### Selecting from crystals of space group R3 that contain oxygen by density

Here we search 14 crystals of space group R3 that contain oxygen for a density of 6.433 g/cm³ within 0.100 g/cm³. We run MACE-MPA-0+D3(BJ) calculations in MACE 0.3.16, one candidate after the other.

To guide the search we use the mean atomic mass, already known for each candidate and listed below.

```
candidate   mean atomic mass (u)
ScIn3O6                       49
Y2GaInO6                      46
Al3InO6                       29
LaLuSc2O6                     50
LaScAlBiO6                    52
ScAl3O6                       22
Ce2SnPbO6                     70
ScGa3O6                       35
LuY3O6                        54
LaSc2RuO6                     43
CsLiNb2O6                     42
NaLiTa2O6                     49
Al3In3WO12                    42
Na2BiSbO6                     47
```

Earlier results for crystals of space group R3 that contain oxygen suggest a trend: a higher mean atomic mass usually comes with a higher density. The choice of candidates follows this trend.

1. We start with Al3In3WO12. Its density is 6.316 g/cm³.
2. To bring the result up, we pick a crystal with a higher mean atomic mass, namely LaSc2RuO6 at 43 u. The calculation gives 5.597 g/cm³.
3. The result for LaSc2RuO6 moved away from the target, against the rule of thumb. So mean atomic mass is not all that counts, and we carry on with the search. We fell short, so next comes LaScAlBiO6, whose mean atomic mass of 52 u is higher. Its result is 7.004 g/cm³.
4. Since we are above the target, we move to a lower mean atomic mass. The candidate is Y2GaInO6 (46 u), and it gives 5.843 g/cm³.
5. The result is below the target, so the next candidate should have a higher mean atomic mass. We take ScIn3O6, whose mean atomic mass is 49 u, and get 6.347 g/cm³.

The answer is ScIn3O6: its 6.347 g/cm³ meets the target, and we needed five runs to find it.